We wish to identify which of 13 crystals of three elements comes within 0.040 Å of a mean nearest-neighbour distance of 2.758 Å. Each candidate is calculated separately in MACE with MACE-MPA-0. We already know the mean atomic mass of all candidates. It is listed below.

| candidate | structure | mean atomic mass (u) |
|---|---|---|
| K2Cd2O3 | P2_1/c | 50.1 |
| Zn3SeS2 | Imm2 | 56.5 |
| NbAl2Pt | I-4m2 | 85.5 |
| Ge3Se2S | P-3m1 | 68.0 |
| CoNi2Pt3 | P4/mmm | 126.9 |
| Fe3CoB2 | Fmm2 | 41.3 |
| Ti3Ta2Ru5 | P2/m | 101.1 |
| InCuSn2 | P4/mmm | 103.9 |
| MgNi4S6 | R-3 | 41.0 |
| GaIn2Sb3 | C222 | 110.8 |
| AlBiO3 | R-3c | 56.8 |
| GeSn2Te3 | P-3m1 | 115.5 |
| HfMoP2 | P-3m1 | 84.1 |

For crystals of three elements, earlier results suggest a simple rule: where the mean atomic mass is higher, the mean nearest-neighbour distance is mostly larger as well. We let this rule guide the search.

1. A first calculation is made for K2Cd2O3. The result is 2.348 Å.
2. This is too low, so we next choose a crystal with a higher mean atomic mass: NbAl2Pt, whose mean atomic mass is 85.5 u. It gives 2.708 Å.
3. The result falls short of the target. Following the rule of thumb, we move to a higher mean atomic mass and calculate Ti3Ta2Ru5, whose mean atomic mass is 101.1 u. The result is 2.674 Å.
4. Here the rule of thumb fails: the result for Ti3Ta2Ru5 is further from the target. The mean atomic mass is a useful guide, but not a complete one. Since the value is too low, the next candidate should have a higher mean atomic mass. We take GaIn2Sb3 (110.8 u) and find 2.754 Å.

This crystal therefore meets the target of 2.758 Å, and the search is complete. It took four runs.